## Finding the pressure that gives Y2ScAlN4 (P2/m) its target volume per atom

This memo tracks a search: for Y2ScAlN4 (P2/m), what pressure brings the volume per atom to 12.196 Å³ within 0.020 Å³? Each run uses SevenNet-l3i5 in SevenNet. Keep in mind that the calculations can only be done at 0, 2, 4 and 6 GPa.

We start at 0 GPa and get 12.454 Å³. So far the result is too high. We know that pressure lowers the volume per atom, so that points to 4 GPa as the next setting. It gives 12.183 Å³. That is inside the tolerance, so the search stops here after two runs.